## Strain normal to the plane of Al2Ga4AsP5 (Cm) and the biaxial strain in the (001) plane required for a given value

At what biaxial strain in the (001) plane does the strain normal to the plane of Al2Ga4AsP5 (Cm) reach 0.725 %, within 0.100 %? Calculations with PET-MAD-S 1.6 in UPET 0.3.1 are used to answer this. Calculations are available at the following settings only: -2, -1, +1 and +2 %.

The initial run is made at +1 % and gives −0.683 %.

The last value was too low, and a crystal that is stretched in a plane usually gets thinner across it. Accordingly, −2 % is tried next and yields 1.452 %.

From the last two runs, a linear estimate puts the target at about −1.0 %. At −1 %, the nearest setting to this, the result is 0.736 %.

The result meets the target within the tolerance, and the search stops here, after three runs.